Finding the biaxial strain in the (001) plane that gives NaMgAs (P4/nmm) a chosen effective hole mass

This section describes a search for the biaxial strain in the (001) plane that brings the effective hole mass of NaMgAs (P4/nmm) to 0.231 mₑ, within a tolerance of 0.002 mₑ. All runs used LDA in CP2K 2026.2. The setting can take only the values -2, -1, 0, +1 and +2 %, and no other values were available for the calculations.

The first run, at 0 %, gives 0.240 mₑ. Because the value is too high and one run gives no direction, we made a second run at -2 %. This yields 0.456 mₑ. The last step went in the wrong direction, so the next run is on the other side, at +1 %. It gives 0.235 mₑ.

The value approached the target without reaching it, so the next run is further along, at +2 %. This yields 0.230 mₑ. That result lies within the tolerance, so the search stops after four runs. If one interpolates between the runs, 0.231 mₑ is reached exactly at roughly +1.80 %.

To make the procedure easier to follow, the runs described above are listed here in the order they were made.

| strain (%) | hole mass (mₑ) |
|---|---|
| 0 | 0.240 |
| -2 | 0.456 |
| 1 | 0.235 |
| 2 | 0.230 |